Here we want to know what share of Si replaced by Hf brings the lattice parameter b of Si3GeO8 (C2/m) to 5.6656 Å, within a tolerance of 0.0700 Å. Each step is a calculation with LDA using SIESTA. For this question, the allowed settings are 0, 33.3, 66.7 and 100 %. A run at any other setting is not possible.

At 33.3 %, the first run comes out at 5.8227 Å.

Too high so far. One run is not enough to tell the direction, so the next calculation is at 100 %, giving 6.2558 Å.

A straight line through the last two runs reaches the target at about 9 %. The nearest available setting is 0 %, which gives 5.4727 Å.

Neighbouring settings 0 % and 33.3 % bracket the target of 5.6656 Å, yet neither comes within the tolerance, so no setting works here. Of the two, 33.3 % comes closest, giving 5.8227 Å. Drawing a straight line between the two results, we would reach the target at about 18 %.

To keep track of what we did, the next table gathers each run in the order it was made.

| share replaced (%) | b (Å) |
|---|---|
| 33.3 | 5.8227 |
| 100 | 6.2558 |
| 0 | 5.4727 |